To find the pressure that brings the density of MoSi2 (I4/mmm) to 6.29 g/cm³, within a tolerance of 0.01 g/cm³, a sequence of PBEsol calculations was run with the unnamed plane-wave code. It should be kept in mind that the available settings are limited to -2, -1, 0, 0.3, 0.7, 1.5, 3, 7.5 and 10 GPa.

The search begins at 0 GPa, where the result is 6.35 g/cm³. The result so far was too high, and since pressure raises the density, the next run used -1 GPa, which gave 6.32 g/cm³. A linear estimate based on the two latest runs gives roughly -2.00 GPa, and the calculation at the closest available setting, -2 GPa, returns 6.29 g/cm³. Since this meets the target of 6.29 g/cm³ within the tolerance, the search ended here, having required three runs in all.